At which share of Ge replaced by Si does the lattice parameter b of ZnGeP2 (P-4m2) reach 5.3969 Å, within 0.0070 Å? Calculations with MACE-MPA-0 in MACE 0.3.16 are used to answer this question. Within this study, a crystal can be computed at 0, 33.3, 66.7 and 100 % only.

The first run, at 66.7 %, gives 5.3754 Å. Too low, then, though one run cannot tell which way to adjust. A second run at 100 % produces 5.3381 Å.

Drawing a straight line through the last two points places the target near 48 %. The run is made at 33.3 %, the nearest possible setting, and returns 5.4118 Å. Between the neighbouring settings 33.3 % and 66.7 %, the results straddle 5.3969 Å, and neither is close enough to count as a success. Of the two, 33.3 % comes nearer, giving 5.4118 Å. A linear estimate places the target at roughly 47 %.